The aim was a volume per atom of 10.36 Å³ for Al2SiGeO7 (Cm), with a tolerance of 0.01 Å³, reached by varying the biaxial strain in the (001) plane. All runs were done in LAMMPS 22 Jul 2025 at the rigid-ion Morse level. Runs were available for -0.5, 0, +0.5 and +1 %, and only for these.

At 0 %, the starting point, the result was 10.29 Å³. The value so far was too low. Because stretching a crystal usually gives it more volume, the next run used +0.5 %, which gave 10.36 Å³. With this the target of 10.36 Å³ was met within the tolerance, and the search stopped.